Using SevenNet-l3i5 in SevenNet, I searched for the share of Pt replaced by Pd at which CoCuPt2 (Pmmm) has a lattice parameter a of 2.749 Å, to within 0.001 Å. The available runs cover 0, 6.25, 12.5 and 25 % and nothing in between.

The first run, at 25 %, gives 2.757 Å. My first run used a setting at one end of the available range, and the value came out too high. That left only the settings on one side. I ran 12.5 % next, and it gave 2.754 Å. I go further in the same direction, to 6.25 %, and obtain 2.749 Å. That is within the tolerance, so I ended the search here after three runs.